A target shortest interatomic distance for Ta (bcc) and the pressure that yields it

This search concerns Ta (bcc). We want its shortest interatomic distance to come to 2.737 Å, within 0.005 Å, by choosing the pressure. Each setting is calculated with PBEsol in the unnamed plane-wave code. Only a fixed set of settings is available. These are 0, 0.9, 2.1, 9, 22.5 and 30 GPa.

We start at 2.1 GPa. The result is 2.833 Å. The last result was too high. The next step follows from the fact that pressure usually brings the atoms closer together. We therefore try 9 GPa. The run gives 2.805 Å. By a straight line through the last two points, the target lies at about 25.76 GPa. We run at 22.5 GPa, the nearest setting. This gives 2.757 Å. Draw a straight line through the last two results. It meets the target near 28.12 GPa. The closest setting we can use is 30 GPa, which gives 2.734 Å. The value lies within the tolerance. We stop after four runs.